At which pressure does the density of CuAu (P4/mmm) reach 14.792 g/cm³, within 0.090 g/cm³? We answer this with calculations using PET-MAD-S 1.6 in UPET 0.3.1. For this question, the set of allowed settings is fixed: 0, 5, 10 and 20 GPa.

The first run, at 10 GPa, gives 15.804 g/cm³. At this point the result is too high. It is known that pressure raises the density. Applying this, the next setting is 0 GPa, and the run gives 14.799 g/cm³. This lies within the tolerance around the target, and the search is complete after two runs.